We determine the pressure at which the mean nearest-neighbour distance of GaSb (I-4m2) reaches 2.870 Å within 0.002 Å, using MACE-MPA-0 calculations in MACE. Calculations are available only at the following settings: 0, 0.5, 1 and 1.5 GPa.

The search starts at 0 GPa, giving 2.881 Å.

It is known that pressure usually brings the atoms closer together. As the value so far is too high, the search moves to 1 GPa, which gives 2.859 Å.

From a straight line through the last two runs, the target lies at about 0.50 GPa. The run at 0.5 GPa, the closest available setting, gives 2.870 Å.

The target of 2.870 Å is thus reached within tolerance after three runs.

All runs described above are listed below in the order performed.

```
pressure (GPa),mean nearest-neighbour distance (Å)
0,2.881
1,2.859
0.5,2.870
```